**Finding the pressure that gives SnBr4 (P2_1/c) a chosen minimum direct gap**

At which pressure does the minimum direct gap of SnBr4 (P2_1/c) reach 1.912 eV, within 0.020 eV? Calculations with LDA in GPAW answer this. The crystal structures had been relaxed beforehand with another method, r2SCAN+D3(BJ). Calculations are available only at the following settings: 0, 2, 4 and 6 GPa.

A first calculation at 0 GPa yields 2.287 eV. The first run used a setting at one end of the available range, and its value came out too high. Only the settings on one side of it therefore remain, and the next is 2 GPa, which gives 2.028 eV.

This is closer, but not yet close enough. Going further in the same direction, to 4 GPa, we obtain 1.898 eV. That is within the tolerance, and the search stops here.

Taken together, the runs just described form the sequence shown in the table below.

| pressure (GPa) | minimum direct gap (eV) |
|---|---|
| 0 | 2.287 |
| 2 | 2.028 |
| 4 | 1.898 |